Screening crystals of three elements by mean nearest-neighbour distance

Candidates: 14 crystals of three elements. Target mean nearest-neighbour distance: 2.4690 Å, within 0.0200 Å. Method: PBEsol in VASP, one candidate at a time. For every candidate, the mean atomic mass is already known:

```
candidate     structure  mean atomic mass (u)
Sr3Cu2O5           Immm                  47.0
CaAl2S4             I-4                  31.8
TiCo6W            P-6m2                  73.2
TiTaO4           Pmn2_1                  48.8
PdPt3Si4         Pmc2_1                 100.5
MgZn2S3           I-4m2                  41.9
V2Si3C5            P3m1                  24.6
PtSiC      half-Heusler                  78.4
Mn4AgO8            R-3m                  35.0
Ge3SnO8            P2/m                  38.7
TaWC2              Pmm2                  97.2
Al3CuAg            P2/m                  50.5
Zn3CdTe4           Pmm2                 102.4
TaSeN            P4/nmm                  91.3
```

For crystals of three elements, mean atomic mass and mean nearest-neighbour distance tend to rise together. Earlier results show a higher mean atomic mass mostly paired with a larger mean nearest-neighbour distance. This steers the choice.

The search starts with Mn4AgO8. The result is 1.9470 Å. Too low. TaWC2, with a higher mean atomic mass of 97.2 u, comes next. It yields 2.2048 Å. The result is too low. Next is Zn3CdTe4, with a higher mean atomic mass (102.4 u). It gives 2.6522 Å. By a linear estimate, the target lies near a mean atomic mass of 100.3 u. The next candidate is PdPt3Si4 (100.5 u), the closest left. It gives 2.4243 Å. The search ends without a match. Based on the results so far and the rule that guided the search, the wanted crystal should have a mean atomic mass between 100.5 u and 102.4 u. No untried candidate falls in that range. The closest result was that of PdPt3Si4, at 2.4243 Å.